A screen of crystals that contain sulfur for a chosen band gap

The task was to find a crystal with a band gap of 1.72 eV, within 0.07 eV, among 10 crystals that contain sulfur. Calculations used SCAN+rVV10 in VASP, one crystal after another.

The mean nearest-neighbour distance of every candidate was already known from earlier calculations. Here they are.

```
candidate        structure  mean nearest-neighbour distance (Å)
AsS                   C2/c                                2.237
As2H2C9S2Cl2           P-1                                1.454
ScRhS         half-Heusler                                2.545
AsS              NiAs type                                2.672
Cd5HgSe2S4            P3m1                                2.555
FeS              rock salt                                2.483
HgS                 P3_221                                2.371
ZnS                 P6_222                                2.364
MgHg3Se2S2             R3m                                2.560
TiS3                P2_1/m                                2.243
```

Among crystals that contain sulfur, a larger mean nearest-neighbour distance had mostly gone with a smaller band gap in earlier results. We used this to choose.

A first calculation on ZnS gave a band gap of 2.16 eV.

The result was above the target. We chose ScRhS, whose mean nearest-neighbour distance was larger at 2.545 Å. It gave 0.00 eV.

The linear estimate gave a mean nearest-neighbour distance of about 2.401 Å. HgS, at 2.371 Å, was the nearest candidate left. Its result was 1.77 eV.

This was the crystal we were looking for. The search stopped.